## Biaxial strain in the (0001) plane as a route to a target mean nearest-neighbour distance in Ga4Sb3As (R3m)

The question here is the biaxial strain in the (0001) plane at which Ga4Sb3As (R3m) attains a mean nearest-neighbour distance of 2.604 Å, within 0.002 Å, and it is answered by calculations with PBEsol in VASP 6.6.1. Runs could be performed at 0, +1.5, +3 and +4.5 % and at no other settings.

Starting at 0 %, the value obtained is 2.571 Å.

The value so far was too low. Since stretching a crystal usually moves its atoms apart, the next run moved to +1.5 %, which gave 2.588 Å.

A straight line through the last two runs reaches the target at about +2.9 %. The nearest available setting is +3 %, which gives 2.597 Å.

The last two runs, joined by a straight line, point to about +4.2 %. The closest available setting, +4.5 %, gives 2.603 Å.

Since this is within the tolerance of the target value, the search was complete after four runs.